This part of the data set asks at which share of Mo replaced by Hf the density of WMo3Se3S5 (Pm) reaches 6.891 g/cm³, within 0.030 g/cm³. The answer comes from calculations with PBE+D3(BJ) in the unnamed code. The data set contains runs for 0, 33.3, 66.7 and 100 %, and for no other settings.

At 0 %, the first calculation gives 6.570 g/cm³. The search started at one end of the available settings. That first value is too low, so the remaining candidates all lie on one side, and 66.7 % comes next. Its result is 7.101 g/cm³.

A straight line through the last two runs reaches the target at about 40 %. The nearest available setting is 33.3 %, which gives 6.881 g/cm³. This meets the target of 6.891 g/cm³ within the tolerance. The search took three runs in total.